## Determination of the strain along [111] under uniaxial stress at which Li3Sb (Fm-3m) attains a target mean nearest-neighbour distance

The question addressed was at which strain along [111] under uniaxial stress the mean nearest-neighbour distance of Li3Sb (Fm-3m) attains 2.81 Å, within 0.01 Å. It was answered by PBEsol calculations performed with Quantum ESPRESSO. No runs can be carried out except at -2.25, -1.5, -0.75 and 0 %.

The first run, at -2.25 %, gave 2.75 Å. A value that is too low has been obtained up to this point. Since stretching a crystal usually moves its atoms apart, the setting -1.5 % is selected next, and the result is 2.77 Å. According to a straight line through the last two runs, the target lies at about 0.00 %. The closest setting available, 0 %, gave 2.81 Å. The target of 2.81 Å is thus met within the tolerance, and the search is ended after three runs.